The aim was to find the strain along [001] under uniaxial stress that brings the mean nearest-neighbour distance of SnPbSeS (Pmm2) to 2.8487 Å, within 0.0010 Å. The calculations used LDA in CP2K 2026.2. Only the settings -4.5, -3, -1.5 and 0 % can be computed.

At 0 %, the first calculation gave 2.8245 Å.
The search began at an extreme setting. That run gave a value below the target. All remaining candidates therefore lie on one side. The next run, at −1.5 %, gives 2.8311 Å.
The last two runs define a straight line that meets the target at roughly −5.5 %. The nearest setting we could use was −4.5 %, and it gave 2.8484 Å.
This lies within the tolerance of the target value. No further runs are needed.